### How the biaxial strain in the (0001) plane controls the volume per atom of BN (P6_3/mmc)

We want the biaxial strain in the (0001) plane at which BN (P6_3/mmc) has a volume per atom of 8.4 Å³, give or take 0.1 Å³. To find it we run rev-vdW-DF2 calculations with Quantum ESPRESSO 7.5. Keep in mind, though, that runs are possible at -4.5, -3, -1.5 and 0 % and nowhere in between.

We start at 0 %, which gives 9.0 Å³. The value so far is too high, and since stretching a crystal usually gives it more volume, the next setting to try is -1.5 %, which gives 8.7 Å³. Drawing a straight line through the last two points puts the target near -3.0 %, so we go to -3 %, the closest available setting, and get 8.4 Å³. So we have hit the target of 8.4 Å³ within the tolerance, and it took three runs in total.